### Adjusting biaxial strain in the (0001) plane to reach a target effective hole mass in GeC (P6_3mc)

At which biaxial strain in the (0001) plane does GeC (P6_3mc) have an effective hole mass of 0.498 mₑ, to within 0.004 mₑ? Calculations with GFN1-xTB in tblite 0.8.0 are used to answer this. For now, the runs are limited to the settings -2, -1, 0, +1 and +2 %.

Starting at 0 %, the calculation gives 0.569 mₑ. The result lies above the target. To find out which way to move, a second run is made at +2 %, giving 0.486 mₑ. The target lies between the results at 0 % and +2 %, so the next run is at +1 %, in between. It gives 0.496 mₑ. The search is complete after three runs, since the value meets the tolerance.

The table below lists every run described above, in the order in which it was made.

```
strain (%)  hole mass (mₑ)
0                    0.569
2                    0.486
1                    0.496
```